The aim is to identify which of 8 crystals of space group I4/mmm has a shear modulus of 41.79 GPa, within 3.00 GPa. The shear modulus is calculated for one candidate at a time, using PET-OMat-S in UPET.

The table below lists the previously calculated volume per atom for each of the candidates.

<table>
<tr><th>candidate</th><th>volume per atom (Å³)</th></tr>
<tr><td>Mg2CdSn2S5</td><td>21.70</td></tr>
<tr><td>Co2Ni5Pt</td><td>11.53</td></tr>
<tr><td>ThRu2Ge2</td><td>18.50</td></tr>
<tr><td>Hf4CN3</td><td>11.89</td></tr>
<tr><td>Au5Pd3</td><td>16.87</td></tr>
<tr><td>ThAl8Ni4</td><td>14.85</td></tr>
<tr><td>Fe2CoPt5</td><td>14.34</td></tr>
<tr><td>ZrRu2Si2</td><td>15.70</td></tr>
</table>

Among crystals of space group I4/mmm, a larger volume per atom has mostly been found together with a lower shear modulus in earlier results, and the search is directed accordingly.

The first candidate is Fe2CoPt5, whose shear modulus comes out as 97.43 GPa.

As the result is too high, a candidate with a larger volume per atom is taken next. For Au5Pd3 (16.87 Å³), the calculation gives 27.99 GPa.

On a linear estimate from the last two results, the target corresponds to a volume per atom of about 16.37 Å³. The candidate nearest to this is ZrRu2Si2, at 15.70 Å³, and the calculation gives 77.76 GPa.

The search ends without a match. Based on the results so far and the rule that guided the search, the wanted crystal should have a volume per atom between 15.70 Å³ and 16.87 Å³, but none of the remaining candidates falls in that interval. After three runs, the closest result was that of Au5Pd3, at 27.99 GPa.